Which of 14 crystals that contain cadmium has a mean nearest-neighbour distance of 2.7272 Å within 0.0300 Å is determined by WC calculations in SIESTA, one candidate at a time.

Each candidate's mean atomic mass is already available, as listed below.

| candidate | mean atomic mass (u) |
|---|---|
| BeCdNCl (P3m1) | 42.7 |
| ZnCdTe2 (R3m) | 108.2 |
| Cd3PbTe4 (P-43m) | 131.9 |
| K4CdAs2 (R-3m) | 59.8 |
| In2CdO4 (spinel) | 58.0 |
| Mg2Zn3Cd3O8 (Pm) | 44.4 |
| Cd3HgSeS3 (P3m1) | 89.1 |
| ZnCd3Se4 (P3m1) | 89.8 |
| Mg2ZnCdO4 (P3m1) | 36.3 |
| Cd2Hg5Se7 (R3m) | 127.2 |
| Cd2PbSe2S (P-3m1) | 103.7 |
| CdCuS2 (C2/m) | 60.0 |
| Cd2HgTe2Se (P3m1) | 126.6 |
| Zn3CdTe4 (Cm) | 102.4 |

In crystals that contain cadmium, earlier results link a higher mean atomic mass mostly to a larger mean nearest-neighbour distance. This trend guides which candidate comes next.

1. We start with Cd3PbTe4, which gives 2.8545 Å.
2. The value is above the target. A candidate with a lower mean atomic mass, Cd2HgTe2Se at 126.6 u, gives 2.7415 Å.

The target of 2.7272 Å is met by Cd2HgTe2Se, at 2.7415 Å, after two runs.